## Share of V replaced by Ti needed to reach a target density of states near the Fermi level in VCo2Sn (Heusler)

At which share of V replaced by Ti does the density of states near the Fermi level of VCo2Sn (Heusler) reach 0.90 states/eV per atom, within 0.03 states/eV per atom? This is answered here by calculations with PBEsol in VASP 6.6.1. Calculations are available only at the following settings: 0, 25, 50, 75 and 100 %.

At 25 %, the starting point, the result is 1.00 states/eV per atom. Too high so far. A second point is needed to see the direction, and the run at 0 % gives 1.10 states/eV per atom. Drawing a straight line through the last two points gives about 50 % for the target. The nearest setting we can use is 50 %. It gives 0.91 states/eV per atom. This is close enough to 0.90 states/eV per atom to stop, after three runs in total.